The question here is which biaxial strain in the (0001) plane sets the mean nearest-neighbour distance of CdGeO3 (R-3c) to 2.017 Å, within 0.002 Å, and we answer it with PBEsol calculations in CP2K. The available settings are -2, -1, 0, +1 and +2 %, and no others.

The first run, at 0 %, gives 1.992 Å. The value so far is too low. Since stretching a crystal usually moves its atoms apart, the next run moves to +1 %, which gives 2.004 Å. The last two runs, joined by a straight line, point to about +2.1 %. At +2 %, the nearest available setting, the result is 2.016 Å. The value falls within the tolerance, and the search concludes here.

The table below lists every run described above in the order in which it was made.

| strain (%) | mean nearest-neighbour distance (Å) |
|---|---|
| 0 | 1.992 |
| 1 | 2.004 |
| 2 | 2.016 |